This search determines the pressure that brings the volume per atom of GaCuO2 (P3m1) to 12.092 Å³ (tolerance 0.030 Å³). Each run is a PBE calculation in VASP 6.6.1. Runs are available only at 0, 2, 4 and 6 GPa.

We begin at 0 GPa and obtain 12.559 Å³.

The result so far is too high. Since pressure lowers the volume per atom, the next run uses 2 GPa, which gives 12.306 Å³.

A straight line through the last two runs reaches the target at about 3.7 GPa. The nearest available setting, 4 GPa, gives 12.082 Å³.

This is within the tolerance, and the search ends.